**Search among crystals of space group C2/m for a crystal with the wanted refractive index**

Runs with r2SCAN in the unnamed code are made on 11 crystals of space group C2/m, one candidate at a time, to find one with a refractive index of 2.590 to within 0.030.

Values of band gap already calculated for the candidates:

| candidate | band gap (eV) |
|---|---|
| ThTi2O6 | 3.44 |
| YNbO4 | 3.84 |
| Ca2MgHg3O6 | 2.68 |
| CsTlO | 1.79 |
| SnO2 | 1.83 |
| MgV2O6 | 2.95 |
| GaIn2Ag3S6 | 1.38 |
| Lu2Si2O7 | 5.31 |
| InAlN2 | 1.98 |
| CaMgCdO3 | 2.20 |
| BaSnP2O8 | 4.80 |

The choice is steered by earlier results for crystals of space group C2/m, in which band gap and refractive index mostly move in opposite directions, a larger band gap going with a lower refractive index.

We begin with MgV2O6. Its refractive index is calculated as 1.971.

The value falls short, so we pick GaIn2Ag3S6, with a smaller band gap of 1.38 eV. Result: 2.579.

That matches the target of 2.590. Search closed after two runs.